The candidates are 12 crystals with the cubic Laves structure. The goal is an elastic constant C12 of 142.9 GPa, within 6.0 GPa. We calculate the elastic constant C12 of one candidate after another, with PET-OMat-S in UPET 0.3.1.

The table below gives the mean nearest-neighbour distance for each candidate. The values come from earlier calculations.

| candidate | mean nearest-neighbour distance (Å) |
|---|---|
| KBi2 | 3.5879 |
| NaBi2 | 3.5164 |
| KPb2 | 3.5855 |
| Co2W | 2.4694 |
| ScIr2 | 2.7692 |
| ThFe2 | 2.7565 |
| NaNi2 | 2.6039 |
| NbCo2 | 2.5127 |
| CsBi2 | 3.6770 |
| RbBi2 | 3.6261 |
| Au2Pb | 3.0326 |
| HfNi2 | 2.5808 |

Among crystals with the cubic Laves structure, earlier results link mean nearest-neighbour distance and elastic constant C12. A larger mean nearest-neighbour distance mostly means a lower elastic constant C12. We pick candidates on that basis.

We begin with KPb2 and get 20.4 GPa. The value is too low. A smaller mean nearest-neighbour distance should help, so we try NbCo2 (2.5127 Å). It gives 140.8 GPa. This crystal fits. The search stops here.